## Choosing the pressure that gives AlB3N4 (Pmm2) a wanted change in volume per atom

For AlB3N4 (Pmm2), where does the change in volume per atom hit -5.46 %, to within 0.30 %, as we vary the pressure? We find out with PBE+D3(BJ) in VASP. What we have to work with is a fixed set of settings, namely 1, 2, 3 and 4 GPa.

The first run is at 1 GPa, and it comes out at -3.10 %. The first run lay at the limit of the available settings, and its value is too high. Of the settings left, 3 GPa is taken next. The result is -7.37 %. Following a straight line through the last two results lands us near 2.1 GPa. Running at the closest setting, 2 GPa, we get -5.45 %. So we have hit the target of -5.46 % within the tolerance, and it took three runs in total.